Calculations with PBE, performed in SIESTA, were used to establish at which share of Pt replaced by Pd the bulk modulus of Pt (fcc) came to 219.2 GPa within a tolerance of 3.0 GPa. No settings other than 0, 25, 50, 75 and 100 % could be used for the runs.

Starting at 0 %, the calculation gave a value of 246.0 GPa. Because the opening run sat at an extreme of the range and its result exceeded the target, the search continued from the one side left open. Setting 50 % was tried next and yielded 208.8 GPa. The last two results, joined by a straight line, pointed to roughly 36 %. Since 25 % was the nearest available setting, the run was made there, giving 226.0 GPa. The target of 219.2 GPa lay between the results for the neighbouring settings 25 % and 50 %, but neither came within the tolerance. The closer of the two was 25 %, with 226.0 GPa. A straight-line interpolation between the two results placed the target at about 35 %.